The question here is which pressure brings the band gap of BeS (P6_422) to 2.58 eV within 0.01 eV, and we address it with PBE in the unnamed plane-wave code. Runs were possible at 0, 0.3, 3, 5, 7.5 and 10 GPa and at no other settings, which limits the question to these points.

The first run, at 0 GPa, gives 2.67 eV. With the first run at a limit of the range and its value too high, the search could move in one direction only. It turned next to 0.3 GPa, and the result was 2.66 eV. A straight line through the last two runs reaches the target at about 2.70 GPa. The nearest available setting is 3 GPa, which gives 2.62 eV. Following a linear estimate of about 5.70 GPa from the last two runs, we take the closest available setting, 5 GPa, which gives 2.58 eV. That is close enough to the target of 2.58 eV, and the search is complete after four runs.